# Matching a wanted volume per atom within crystals of space group P3m1 that contain arsenic

Among 12 crystals of space group P3m1 that contain arsenic, one is sought whose volume per atom is 28.76 Å³ within 0.70 Å³. Calculations with PET-OMAD-S in UPET 0.3.1 are run on one candidate after another.

The mean atomic mass of each candidate is known in advance and listed here.

| candidate | mean atomic mass (u) |
|---|---|
| GaB3As2N2 | 35.00 |
| Ga2BSbAs2 | 70.31 |
| Al4Ga2As3N3 | 42.85 |
| Al3GaAs2P2 | 45.31 |
| GaB5As3P3 | 36.79 |
| Ga3InAsN3 | 55.12 |
| AlIn2SbAs2 | 88.04 |
| AlIn2Sb2As | 95.84 |
| Ga3AlAs4 | 66.98 |
| In8Sb4As3P | 103.83 |
| AlGa5As6 | 68.76 |
| AlSb2As3 | 82.54 |

For crystals of space group P3m1 that contain arsenic, the mean atomic mass and the volume per atom have mostly risen together in earlier results. So we pick candidates with that in mind.

First up is In8Sb4As3P, with a volume per atom of 30.96 Å³. That is above the target. A crystal with a lower mean atomic mass should help, so AlIn2Sb2As (95.84 u) is next, giving 30.48 Å³. The linear estimate is a mean atomic mass of about 67.21 u. Ga3AlAs4, whose mean atomic mass is 66.98 u, comes nearest and gives 22.77 Å³. By a linear estimate, the target needs a mean atomic mass of about 89.40 u. Among the remaining crystals, AlIn2SbAs2 is closest at 88.04 u. Its result is 28.32 Å³. Found it after four runs. The search ends.